The question addressed here is which biaxial strain in the (0001) plane yields a volume per atom of 18.8 Å³ for InBP2 (R3m), within 0.1 Å³. It is answered by PBE calculations in GPAW. The settings accessible to the calculations are restricted to -2, -1, 0, +1 and +2 %.

Starting at 0 %, the calculation yields 18.5 Å³.

Because stretching a crystal usually gives it more volume, and the current value is too low, the search was moved to +1 %. There, 18.8 Å³ was obtained. The result therefore agrees with the target of 18.8 Å³ within the tolerance, so no further runs were made. In total, two runs were required.